## Selecting from crystals of space group P-31m by band gap

Among 15 crystals of space group P-31m, the search looks for a band gap of 7.01 eV, within 0.30 eV. Each candidate receives its own calculation with PBE in FLEUR. The crystal structures come from an earlier relaxation with a different method, PBEsol.

For every candidate, the mean atomic mass is already known and appears in the table.

\begin{tabular}{lr}
\hline
candidate & mean atomic mass (u) \\
\hline
NiSb2O6 & 44 \\
NiAuSn2 & 123 \\
Sn6O & 104 \\
CdAs2O6 & 40 \\
Li2ZrF6 & 24 \\
Cr2N & 39 \\
PbSb2O6 & 61 \\
CaSb2O6 & 42 \\
BaSb2O6 & 53 \\
AuPdSn2 & 135 \\
NiP2O6 & 24 \\
Ge6O & 65 \\
CuAuSn2 & 124 \\
Li2HfF6 & 34 \\
NiAs2O6 & 34 \\
\hline
\end{tabular}

For crystals of space group P-31m, earlier results link a higher mean atomic mass to a smaller band gap in most cases. The choice of the next candidate follows this trend.

Starting with NiAs2O6, the search obtains 1.24 eV. Too low. A candidate with a lower mean atomic mass follows, namely Li2ZrF6 at 24 u, and yields 6.88 eV. The crystal therefore fits the target, which ends the search.